Which of 12 crystals that contain niobium has a formation energy of -1.51 eV/atom, within 0.10 eV/atom? To find out, I calculated the formation energy with PBE in SIESTA for one candidate after another.

Here are the candidates with their mean nearest-neighbour distance, as found in earlier calculations:

```
candidate   structure  mean nearest-neighbour distance (Å)
Y2TaNbO8          P-1                               2.0250
Ti2NbWO8         P2/m                               1.9865
NbS2         I4_1/amd                               2.4412
NbSbF             R3m                               2.5090
MgNb2SnO8        Amm2                               1.9437
NaNbSO2        P4/mmm                               2.2480
TaNbC            P3m1                               2.1957
SrCaTiNbO6       Pmmm                               2.1492
NbMoN2           Pmm2                               2.2106
Zr2HfNbN4        Cmmm                               2.2578
TiNbVN3          C2/m                               2.0860
Ta2Nb3C5        P-6m2                               2.2750
```

The choice of candidates follows earlier results for crystals that contain niobium: there, those whose mean nearest-neighbour distance is larger mostly have a formation energy that is higher as well.

1. The first candidate was MgNb2SnO8. Its formation energy came out as -2.20 eV/atom.
2. Since the result was too low, the next candidate needed a larger mean nearest-neighbour distance. I chose TiNbVN3, with 2.0860 Å, and got -1.45 eV/atom.

That matches the target of -1.51 eV/atom within the tolerance, which makes this crystal the one sought. The search took two runs.